I am looking for a crystal among 14 crystals of space group I-4m2 whose minimum direct gap is 2.919 eV, within 0.200 eV. Each candidate is calculated in turn with r2SCAN in VASP 6.6.1.

Below, the candidates are listed with their mean nearest-neighbour distance, taken from earlier calculations.

| candidate | mean nearest-neighbour distance (Å) |
|---|---|
| Zr2SiGeO8 | 1.76 |
| Pb4TeSeS2 | 2.99 |
| Al2InSb3 | 2.71 |
| YNbO4 | 2.01 |
| KScAg4O4 | 2.09 |
| ZnCd2Te3 | 2.75 |
| Ga2CuAsS2 | 2.33 |
| Al3P2N | 2.16 |
| KAlF4 | 1.87 |
| Zn5TeSe2S2 | 2.42 |
| Ti2CO2 | 1.88 |
| Ga2BP3 | 2.20 |
| KInF4 | 2.11 |
| KGaF4 | 1.95 |

The choice is guided by earlier results for crystals of space group I-4m2. In these, crystals with a larger mean nearest-neighbour distance mostly have a smaller minimum direct gap. First candidate: KGaF4, with a minimum direct gap of 6.136 eV. Above target. The next choice is Zn5TeSe2S2, with a larger mean nearest-neighbour distance of 2.42 Å, giving 1.671 eV. A linear estimate from the last two results gives a mean nearest-neighbour distance of about 2.29 Å. The closest remaining candidate is Ga2CuAsS2 (2.33 Å). Its result is 0.395 eV. Against the tendency, Ga2CuAsS2 moved the value away from the target. Mean nearest-neighbour distance is clearly not all that counts. I continue. Since the value is too low, a smaller mean nearest-neighbour distance is needed. YNbO4 has 2.01 Å and gives 2.828 eV. This is the crystal that was looked for, so the search ends here.